Band gap across crystals that contain oxygen: locating a match

Here 12 crystals that contain oxygen are searched for a band gap of 2.0 eV, within 0.1 eV. PBE runs in Quantum ESPRESSO take them one after another. For each candidate, earlier calculations have already given the formation energy:

```
candidate      structure  formation energy (eV/atom)
Ga4GeO8             C2/m                     -1.7587
Sc2AsPO8           I-4m2                     -2.5223
Hf3SnO8             Pmm2                     -2.9815
CdFe4GeO8          F-43m                     -1.1917
Ta2Zn2O7            C2/m                     -2.2528
Li2TaOsO6             R3                     -1.9850
TaSi2BiO8          I-4m2                     -2.3448
TiGeO4            I4_1md                     -2.2676
Ba2HfTiO6           Amm2                     -3.2311
TiMnZnO4            Imma                     -2.0856
SrCaZr2Nb4O16         C2                     -2.9571
Ca2LiGaO4         P4/mmm                     -2.0684
```

Earlier results for crystals that contain oxygen show that a higher formation energy mostly goes with a smaller band gap. This guides the choice. Sc2AsPO8 comes first, with a band gap of 3.9 eV. To bring the value down, the next candidate has a higher formation energy: Ga4GeO8 (-1.7587 eV/atom). It returns 2.0 eV. Ga4GeO8 meets the target with 2.0 eV, after two runs.